### Searching films that contain boron for a target electron affinity

Goal: among 11 films that contain boron, one with an electron affinity of 2.129 eV, within 0.050 eV. Candidates run one by one with HSE06 in VASP. Geometries come from an earlier relaxation with PBEsol. Band gap for each candidate, from earlier calculations:

| candidate | crystal structure | film | band gap (eV) |
|---|---|---|---|
| AlBN2(11-20) | P3m1 | 7.1 Å | 3.623 |
| Al4BSb5(100) | Imm2 | 8.4 Å | 1.051 |
| GaBP2(11-20) | P3m1 | 7.0 Å | 1.634 |
| BP(110) | zinc blende | 20.8 Å | 1.129 |
| BAs(110) | – | 12 Å, As at the surface | 0.875 |
| VBS4(100) | I-4 | 5.0 Å | 1.629 |
| B6As(0001) | R-3m | 7.9 Å | 2.215 |
| B2PN(11-20) | R3m | 7.2 Å | 1.048 |
| CuBS2(110) | I-42d | 7.0 Å | 2.563 |
| AlBP2(11-20) | R3m | 3.5 Å | 2.369 |
| B3BiSbAs(11-20) | P3m1 | 3.7 Å | 1.708 |

Earlier results for films that contain boron show that those with a larger band gap mostly have a smaller electron affinity. This guides the choice. First candidate: BAs(110), electron affinity 4.659 eV. To bring the result down, AlBN2(11-20) was tried, having a larger band gap of 3.623 eV. It gives 2.130 eV. This crystal lies within tolerance of the target, and the search is complete.